For AlGa2P3 (C222), the question is which biaxial strain in the (010) plane yields a density of 3.56 g/cm³ within 0.01 g/cm³. Calculations with PBE, carried out in VASP, provide the answer. Calculations are available only at the following settings: -3, -1.5, 0, +1.5 and +3 %.

The first run, at -1.5 %, gives 3.50 g/cm³.

The current value is too low, and the physics offers a clear guide here: stretching a crystal usually lowers its density. Following this, the search turns to -3 %, where the value is 3.56 g/cm³. That result is close enough to the target, so no further runs are needed. In total the search took two runs.